WMoS4 (P-6m2): locating the biaxial strain in the (0001) plane that yields a chosen density

Using PBE+D3(BJ) in GPAW, runs on WMoS4 (P-6m2) are made at several values of biaxial strain in the (0001) plane until the density comes to 6.35 g/cm³, within 0.03 g/cm³. No settings other than -3, -1.5, 0, +1.5 and +3 % could be computed in this series.

A first calculation was made at 0 %. It gave 6.52 g/cm³. The present result is too high, and because stretching a crystal usually lowers its density, the appropriate side of the range is clear. The next run, at +1.5 %, returned 6.36 g/cm³. The target is thus met within the tolerance, and the search concludes.